## Share of O replaced by N needed for a given gap between filled and empty levels in Ta2O5 (Cmmm)

Which share of O replaced by N gives Ta2O5 (Cmmm) a gap between filled and empty levels of -0.050 eV, within 0.100 eV? Runs with PBEsol in VASP settle it. The search is limited to 0, 5, 10 and 20 %, as runs at other settings are not possible.

Starting at 10 % gives 0.368 eV. Too high. One point gives no direction, so the next run is at 0 %, with 2.103 eV. The last step moved away from the target, so the search turns to 20 % on the other side. It gives 0.000 eV. The result lies within the tolerance, so no further run is needed.